**Matching a target minimum direct gap within crystals with the wurtzite structure**

A minimum direct gap of 1.8 eV, within 0.1 eV, is sought among 9 crystals with the wurtzite structure. The minimum direct gap of each candidate is obtained separately from an AM05 calculation in Elk. The crystal structures used here had been relaxed beforehand with PBE.

Already known for all of them, the mean atomic mass is shown in the following table.

| candidate | mean atomic mass (u) |
|---|---|
| GaAs | 72 |
| ZnS | 49 |
| InP | 73 |
| ZnTe | 96 |
| GaN | 42 |
| ZnSe | 72 |
| BN | 12 |
| GaP | 50 |
| AlN | 20 |

Earlier results for crystals with the wurtzite structure point to a tendency for the minimum direct gap to be smaller when the mean atomic mass is higher, and the search makes use of this.

First to be calculated is ZnSe, which comes out at 1.2 eV. As the result is too low, the search moves to a lower mean atomic mass and takes GaP (50 u), which comes out at 1.3 eV. That is too low, so a crystal with a lower mean atomic mass is chosen next: GaN, whose mean atomic mass is 42 u. It gives 1.8 eV. This result lies within the tolerance, and the crystal is the one sought.